**Finding the biaxial strain in the (11-20) plane at which Al5GaN6 (P31m) reaches a target band gap**

We want the biaxial strain in the (11-20) plane at which Al5GaN6 (P31m) has a band gap of 4.83 eV, give or take 0.02 eV. To find it we run HSE06@PBE calculations with GPAW. The starting point is a set of structures relaxed with PBE, a different method from the one behind these results. Now, runs can be done at -2, -1, 0, +1 and +2 %, but not at any other setting.

Our opening run at +2 % yields 4.65 eV.

An extreme setting was tried first, and its value is too low. The search therefore moves to the remaining side, starting with 0 %, which yields 4.95 eV.

The linear estimate from the last two runs is about +0.8 %. We take +1 %, as close as we can get, which gives 4.84 eV.

That is close enough, and with three runs made the search is finished.